We search 11 crystals that contain aluminium for a transverse speed of sound of 2.292 km/s, within 0.100 km/s, calculating one candidate at a time with WC in SIESTA 5.4.2. The table lists the volume per atom of every candidate, taken from earlier calculations.

```
candidate      structure  volume per atom (Å³)
AlP          zinc blende                 20.75
AlF3           ReO3 type                 11.91
AlInP2             P-4m2                 23.13
ScAlO3               R-3                 10.05
Al2Pt       antifluorite                 17.50
Al3Ga               Cmmm                 16.44
TiAl              P4/mmm                 15.93
Al2CuAuSe4           I-4                 23.13
AlAs         zinc blende                 23.29
InAlSb2            I-42d                 32.04
AlSb            wurtzite                 29.64
```

For crystals that contain aluminium, previous calculations show a trend: as the volume per atom rises, the transverse speed of sound mostly falls. A larger volume per atom therefore suggests a lower transverse speed of sound.

The first candidate is AlP, with a transverse speed of sound of 4.430 km/s. The result is above the target. We turn to InAlSb2, whose volume per atom is larger at 32.04 Å³, and obtain 2.243 km/s. The search stops here, since this crystal meets the requirement. It took two runs.